To find the pressure for which the elastic constant C13 of BN (wurtzite) is 79 GPa (within 1 GPa), I ran a series of PBEsol calculations in Quantum ESPRESSO. Only 0, 2.5, 5, 7.5 and 10 GPa can be used as settings.

A first run at 0 GPa results in 61 GPa. The value from the first run, taken at an end of the range, was too low. The settings left to try all lie on the same side of it. Of these, 2.5 GPa is next, with a result of 66 GPa. A straight line through the last two runs reaches the target at about 9.0 GPa. The nearest available setting is 10 GPa, which gives 78 GPa. The value is within the tolerance, so the search was complete after three runs.